Stillinger-Weber calculations in LAMMPS 22 Jul 2025, one candidate at a time, seek a shear modulus of 22 GPa (within 1 GPa) among 10 crystals of space group R3m. The table lists the mean nearest-neighbour distance of each candidate, as obtained in earlier calculations.

```
candidate    mean nearest-neighbour distance (Å)
Zn7Se5S2                                  2.4090
Cd2Hg5Se7                                 2.6276
Zn2TeS                                    2.4401
ZnCd4Te5                                  2.7486
Cd4HgTe5                                  2.8025
Zn6CdTe5Se2                               2.5734
Cd4HgSe5                                  2.6208
Zn3Cd2TeS4                                2.4322
Zn5Hg2SeS6                                2.3789
Cd4HgS5                                   2.5274
```

Earlier results for crystals of space group R3m show that a larger mean nearest-neighbour distance mostly goes with a lower shear modulus. This guides the choice among the candidates.

The search starts with Cd4HgTe5, whose shear modulus comes out as 19 GPa.

Too low. Next is ZnCd4Te5, whose mean nearest-neighbour distance is smaller at 2.7486 Å, giving 20 GPa.

A straight line through the last two points calls for a mean nearest-neighbour distance of about 2.6408 Å. Cd2Hg5Se7, whose mean nearest-neighbour distance is 2.6276 Å, comes nearest and gives 22 GPa.

The result is within the tolerance, and this crystal is the one sought.